The task is to find the biaxial strain in the (100) plane that brings the minimum direct gap of Zr3TiO8 (C222) to 2.86 eV, within 0.01 eV. Each run is a calculation with PBEsol in VASP. The calculations are limited to the settings -2.25, -1.5, -0.75 and 0 %.

A first calculation at 0 % yields 2.95 eV. The first setting lies at the end of the range. Its value is too high. So the search continues on the one side that is left, with -0.75 %. This gives 2.93 eV. The last step went the right way, but not far enough. We continue to -1.5 %. This gives 2.90 eV. A straight line through the last two runs reaches the target at about -2.50 %. The nearest available setting is -2.25 %. It gives 2.86 eV. That is close enough to 2.86 eV. No further run is needed.

The next table summarizes the runs described so far. They are listed in the order in which they were carried out.

<table>
<tr><th>strain (%)</th><th>minimum direct gap (eV)</th></tr>
<tr><td>0</td><td>2.95</td></tr>
<tr><td>-0.75</td><td>2.93</td></tr>
<tr><td>-1.5</td><td>2.90</td></tr>
<tr><td>-2.25</td><td>2.86</td></tr>
</table>